Calculations with PBE+D3(BJ) in VASP are made for one candidate at a time to find which of 11 crystals that contain hydrogen has an elastic constant C12 of 10.52 GPa to within 2.00 GPa. Starting point: mean nearest-neighbour distance per candidate, from earlier calculations.

```
candidate,mean nearest-neighbour distance (Å)
Na3HI2 (P4/mmm),2.631
Ca2H2BrCl (P4mm),2.504
K3HI2 (P4/mmm),3.089
CaH2 (fluorite),2.319
LuH2 (fluorite),2.152
Ga3P3H2 (R3m),1.887
CaMgHN (I4_1md),2.198
CsH (CsCl type),3.282
CdH2O2 (P-3m1),1.247
LaH2 (fluorite),2.423
SrH2 (fluorite),2.515
```

For crystals that contain hydrogen, earlier results link a larger mean nearest-neighbour distance to a mostly lower elastic constant C12. The next candidate is chosen on that basis.

Starting with CsH, the calculated elastic constant C12 is -1.24 GPa. Below target. The next candidate, K3HI2, has a smaller mean nearest-neighbour distance of 3.089 Å and returns 10.97 GPa. The search ends here with this crystal. Total: two runs.